We calculate the effective electron mass of 10 crystals of four elements with vdW-DF3-opt2 in Quantum ESPRESSO, one candidate at a time, until one comes within 0.030 mₑ of 0.126 mₑ.

Here is the minimum direct gap for each candidate, as found in earlier calculations.

```
candidate             minimum direct gap (eV)
BeAg2GeS4 (I-42m)                        0.58
Li2CdSnS4 (I-42m)                        1.74
Mg4ZnCdO6 (P-3m1)                        2.18
H4CN2O (P2_12_12)                        5.25
Zn2AlAgSe4 (I-42m)                       1.05
Ca2AuBrO2 (R-3m)                         2.87
ZnSiSbP (I2_12_12_1)                     0.40
Mg4ZnSnO6 (P-3m1)                        1.20
Mg4ZnHgO6 (P-3m1)                        1.12
PH13C16O2 (P-1)                          1.16
```

Previous results for crystals of four elements show effective electron mass mostly increasing with minimum direct gap, so the candidates are chosen with that in mind.

For BeAg2GeS4, the first candidate, we get 0.169 mₑ. Too high, so we pick a candidate with a smaller minimum direct gap. ZnSiSbP has 0.40 eV and gives 0.111 mₑ. That matches 0.126 mₑ within the tolerance, so this crystal is the one, found after two runs.